The aim is to find the strain along [001] under uniaxial stress at which Zr2HfTiO8 (C222) has a transverse strain of 0.53 %, within 0.07 %. Each run is a PET-OMat-S calculation in UPET. Calculations are limited to -1.6, -0.8, +0.8 and +1.6 %.

The first run, at +1.6 %, gives -0.67 %. A crystal that is stretched in one direction usually shrinks across it. With the value too low, -0.8 % is the next setting, and it yields 0.32 %. A straight line through the last two runs reaches the target at about -1.31 %. The nearest available setting is -1.6 %, which gives 0.66 %. Between the neighbouring settings -1.6 % and -0.8 % the result passes through 0.53 %, yet neither is within tolerance. The nearer of the two is -1.6 %, giving 0.66 %. The linear estimate for the target is about -1.29 %.

The runs are summarized below in the order in which they were performed.

\begin{tabular}{lr}
\hline
strain (\%) & transverse strain (\%) \\
\hline
1.6 & -0.67 \\
-0.8 & 0.32 \\
-1.6 & 0.66 \\
\hline
\end{tabular}